Among 12 elemental crystals, the search looks for a shear modulus of 24.55 GPa, allowing 6.00 GPa. Each candidate is calculated separately with r2SCAN+rVV10 in VASP 6.6.1.

Each candidate has a mean nearest-neighbour distance from earlier calculations. These are listed below.

| candidate | mean nearest-neighbour distance (Å) |
|---|---|
| Ni (hcp) | 2.4383 |
| Te (Pmma) | 3.0839 |
| Sn (diamond) | 2.8302 |
| Al (hcp) | 2.8179 |
| Sn (Pm-3m) | 3.0426 |
| W (bcc) | 2.7304 |
| Co (fcc) | 2.4743 |
| Ge (diamond) | 2.4543 |
| As (Pm-3m) | 2.7018 |
| Os (hcp) | 2.6751 |
| C (R-3m) | 1.4189 |
| Ni (fcc) | 2.4537 |

Among elemental crystals, a larger mean nearest-neighbour distance has mostly gone with a lower shear modulus in earlier results. The search uses this as a guide.

The calculation for W comes first and yields 162.49 GPa. The result exceeds the target. Next comes Te, whose mean nearest-neighbour distance is larger at 3.0839 Å. Result: 7.89 GPa. A straight line through the last two results puts the target at a mean nearest-neighbour distance of about 3.0458 Å. Of the remaining candidates, Sn (Pm-3m) comes nearest (3.0426 Å) and gives 18.71 GPa. The crystal meets the criterion, so no further candidate is needed. Total: three runs.